Finding the share of Ge replaced by Si that gives BaZrAl4Ge4 (P2/m) a chosen lattice parameter b

We want the lattice parameter b of BaZrAl4Ge4 (P2/m) to come to 4.18 Å, within 0.01 Å, and ask which share of Ge replaced by Si achieves this. The answer comes from PBE calculations in VASP. We can carry out runs at 0, 25, 50, 75 and 100 % and at no other settings.

The first run, at 25 %, gives 4.22 Å.
The value is too high, but from one run we cannot tell the direction. So we try 75 %, which gives 4.20 Å.
Right direction, not far enough. At 100 %, one step further, the result is 4.18 Å.
The search is finished, since this value is close enough to 4.18 Å. It took three runs.